Calculations with SevenNet-l3i5 in SevenNet are used to find the biaxial strain in the (001) plane at which the volume per atom of SrZnPt (Ima2) comes to 22.44 Å³, within 0.04 Å³. Runs are possible at -1.6, -0.8, 0, +0.8 and +1.6 % and at no other settings.

A first run was made at 0 %, giving 22.63 Å³. The result so far is too high. Given that stretching a crystal usually gives it more volume, the appropriate next setting is −1.6 %, and the value obtained with it is 22.31 Å³. The linear estimate based on the last two runs is about −0.95 %. Since −0.8 % is the nearest available setting, it was chosen, giving 22.46 Å³. The value is accepted, since it falls within the tolerance of the target. The search ends after three runs.